## Finding the biaxial strain in the (0001) plane that gives Ti4ZnPbN2 (P-6m2) the wanted mean nearest-neighbour distance

For Ti4ZnPbN2 (P-6m2), I searched for the biaxial strain in the (0001) plane that gives a mean nearest-neighbour distance of 2.291 Å, within 0.001 Å. The runs used PBEsol in the unnamed plane-wave code. Any run would have to use one of -0.8, 0, +0.8 and +1.6 %.

The first run, at +0.8 %, gives 2.284 Å.

The current value is too low. The relevant fact here is that stretching a crystal usually moves its atoms apart. Following it, the next setting is +1.6 %. That run gives 2.291 Å. That is close enough to the target of 2.291 Å, and I stopped there.